The aim is to find the biaxial strain in the (001) plane that gives Hg4TeS3 (I-42m) a mean nearest-neighbour distance of 2.5940 Å, to within 0.0007 Å. We run calculations with PBEsol in VASP to find it. The runs are limited to -1.2, 0, +1.2 and +2.4 %.

We start at 0 %. The result is 2.5840 Å. It is known that stretching a crystal usually moves its atoms apart. The current value is too low, so the next setting was +2.4 %. This run gave 2.5942 Å. The target of 2.5940 Å is met at +2.4 %, with 2.5942 Å. In total we made two runs.